## Selecting a crystal by maximum zone-centre phonon frequency without LO shift among crystals that contain chlorine

Task: among 10 crystals that contain chlorine, find one with a maximum zone-centre phonon frequency without LO shift of 140.8 cm⁻¹ (tolerance 10.0 cm⁻¹). Method: rVV10, in the unnamed code, one candidate per run.

Values of mean nearest-neighbour distance from earlier calculations are as follows.

```
candidate   structure  mean nearest-neighbour distance (Å)
La2SeCl2F2       R-3m                               2.7139
Au5HCl4        I4/mmm                               2.2329
ZrTiP2Cl2          Pm                               2.5072
Ti2CCl2         P-3m1                               2.3123
H5C9Cl            P-1                               1.2169
Sc2CCl2         P-3m1                               2.4483
MnNiBr2Cl2       C2/m                               2.5172
Ag2ICl           Amm2                               2.9163
Ag2ReCl6          R-3                               2.4355
MnCoBr2Cl2       C2/m                               2.5442
```

Among crystals that contain chlorine, a larger mean nearest-neighbour distance has mostly gone with a lower maximum zone-centre phonon frequency without LO shift in earlier results. The choice of candidate follows this trend. For Au5HCl4, the first candidate, the maximum zone-centre phonon frequency without LO shift is 210.9 cm⁻¹. Too high, so a crystal with a larger mean nearest-neighbour distance is next: Ti2CCl2, with mean nearest-neighbour distance 2.3123 Å. It gives 582.9 cm⁻¹. With Ti2CCl2, the result moved away from the target. The rule of thumb fails here, so mean nearest-neighbour distance is not the only factor. The search continues. Since the last result is too high, the next candidate has a larger mean nearest-neighbour distance: MnCoBr2Cl2, at 2.5442 Å, giving 224.4 cm⁻¹. The result exceeds the target. Next: La2SeCl2F2, whose mean nearest-neighbour distance is larger (2.7139 Å). Result: 312.7 cm⁻¹. Result for La2SeCl2F2: further from the target, against expectation from mean nearest-neighbour distance. The search continues nonetheless. Since the last result is too high, the next candidate has a larger mean nearest-neighbour distance: Ag2ICl, at 2.9163 Å, giving 141.2 cm⁻¹. The target is 140.8 cm⁻¹, and this crystal meets it. Total: five runs.